The aim is to find, among 11 point defects in crystals that contain mercury, one with a change in volume per atom of 1.89 %, within 0.10 %. Candidates are calculated one by one with r2SCAN in the unnamed code.

Known values of the distance to the site's neighbours, from earlier calculations:

```
candidate,crystal structure,defect,mean distance to neighbours (Å)
Zn2HgTe2Se,Cm,"Al-doped, +4.5% biaxial strain in the (10-10) plane, cell of 24 atoms",2.542
ZnHg2Se3,C2,11.1% Al,2.438
ZnCd3HgSe5,Cm,"Bi-doped, cell of 40 atoms",2.798
Ga2HgSe4,I-4,5% Bi,2.739
Cd3Hg2Se2S3,R3m,"I-doped, cell of 40 atoms",2.992
HgZnTe2,R3m,"Au-doped, cell of 28 atoms",2.737
Mg2Zn2Hg3Te7,Cm,7.14% Sb,2.712
Cd5HgSeS5,P31m,6.67% As,2.596
CdHg2Te3,P3m1,"Br-doped, cell of 24 atoms",3.079
Cu2HgGeS4,Pmn2_1,"Cl-doped, cell of 32 atoms",2.609
Hg2SiGeP4,I-4,"Te-doped, cell of 40 atoms",2.776
```

In earlier results for point defects in crystals that contain mercury, distance to the site's neighbours and change in volume per atom mostly rise together. A candidate with a larger distance to the site's neighbours is therefore expected to have a larger change in volume per atom.

1. First: Te-doped Hg2SiGeP4. Result: 2.79 %.
2. Too high. Next comes Cl-doped Cu2HgGeS4, with a smaller distance to the site's neighbours of 2.609 Å. Result: 1.69 %.
3. That is too low, so the next candidate has a larger distance to the site's neighbours: Mg2Zn2Hg3Te7 with 7.14% Sb, at 2.712 Å. It gives -0.23 %.
4. The result for Mg2Zn2Hg3Te7 with 7.14% Sb moved away from the target, against the rule of thumb. So the distance to the site's neighbours is not all that counts. The search continues. Since the value is too low, Ga2HgSe4 with 5% Bi is tried next for its larger distance to the site's neighbours of 2.739 Å. It gives 1.83 %.

A match. Search finished after four runs.